# Mean nearest-neighbour distance of Hf2Ti3NbC6 (C2/m) as a function of biaxial strain in the (001) plane

At what biaxial strain in the (001) plane does the mean nearest-neighbour distance of Hf2Ti3NbC6 (C2/m) come to 2.220 Å, within 0.004 Å? To answer this, we carried out MACE-MPA-0 calculations with MACE. Only the settings -3.6, -2.4, -1.2 and 0 % are accessible in these calculations.

At -3.6 %, the first calculation yields 2.148 Å. At this point the value is too low. It is known that stretching a crystal usually moves its atoms apart. Following this, we chose -1.2 %, which gives 2.198 Å.

Fitting a straight line to the last two points gives an estimate of about -0.1 %. The next run is at the nearest available setting, 0 %, and gives 2.219 Å. The result falls within the tolerance, which completes the search after three runs.